I now ask what share of As replaced by Sn brings the lattice parameter c of Al8SbAs7 (C2) to 11.467 Å, allowing a tolerance of 0.003 Å. To find out, I carried out a series of PBEsol calculations in the unnamed code. Calculations are available only at the following settings: 0, 3.57, 7.14 and 14.29 %.

A first calculation at 3.57 % yields 11.478 Å. That is too high, but from one point alone I cannot tell which direction lowers it. I therefore tried 0 % and obtained 11.467 Å. With this result inside the tolerance, no further runs are needed. The search took two runs.